Out of 12 crystals that contain magnesium, we want the one with a volume per atom of 36.16 Å³, within 1.00 Å³. Calculations use r2SCAN+rVV10 in the unnamed plane-wave code and treat one candidate at a time.

For each candidate we already have the mean atomic mass, which is shown here.

```
candidate,mean atomic mass (u)
MgS (Cmcm),28
Cs2MgPbBr6 (Pmm2),98
BaMg2As2 (P-3m1),67
MgPbS2 (I4/mcm),74
Mg3Al (Cu3Au type),25
Mg3Cd (Cu3Au type),46
MgHf2ZnO6 (R3),54
MgZnAl2Ga2O8 (Imm2),29
MgHgI4 (P-4m2),122
MgCoO3 (R-3),26
CaMgCl4 (C2/m),34
MgBeC4 (Cmmm),14
```

Earlier results for crystals that contain magnesium show that those with a higher mean atomic mass mostly have a larger volume per atom. We use this to decide which candidate to try next. For CaMgCl4, the first crystal we calculate, the volume per atom is 24.82 Å³. As the value falls short of the target, the next candidate is chosen with a higher mean atomic mass. This is MgPbS2 (74 u), which yields 21.61 Å³. Here the trend breaks down: MgPbS2 ends up further from the target. We keep in mind that the mean atomic mass is only a rough guide and continue. As the value falls short of the target, the next candidate is chosen with a higher mean atomic mass. This is MgHgI4 (122 u), which yields 40.14 Å³. The value exceeds the target. Next is Cs2MgPbBr6, with a lower mean atomic mass, namely 98 u. The calculation gives 36.13 Å³. This crystal matches the target of 36.16 Å³, and the search ends after four runs.